Task: determine the share of Al replaced by In for which the volume per atom of Al6SbAs3P2 (Cm) equals 23.137 Å³ to within 0.300 Å³, using r2SCAN calculations in VASP. The available settings are 0, 16.7, 66.7, 83.3 and 100 %. Runs cannot be performed anywhere else.

Run 1 at 100 %: 28.562 Å³. The first run, at the outermost setting, gave a value that is too high. With that, the search can only move in one direction. Next comes 66.7 %, with a result of 26.477 Å³. A linear estimate from the last two runs puts the target near 13 %. We take the closest setting, 16.7 %, and obtain 23.855 Å³. Linearly, the target would lie at about 3 %. The closest setting available is 0 %. It gives 23.020 Å³. This falls within the tolerance, which ends the search.